I search for the pressure that brings the mean nearest-neighbour distance of Cu2HgSiS4 (I-42m) to 2.195 Å ± 0.002 Å, calculating with PBEsol in VASP 6.6.1. Runs are available at 0, 2, 4, 6 and 8 GPa and at no other settings.

My first run is at 0 GPa. It gives 2.234 Å. The value so far is too high. Since pressure usually brings the atoms closer together, I moved to 4 GPa, which gives 2.207 Å.

Fitting a straight line to the last two runs, I expect the target near 5.8 GPa. The run at 6 GPa, the nearest option, gives 2.195 Å. This result lies within the tolerance of the target, and I stop after three runs.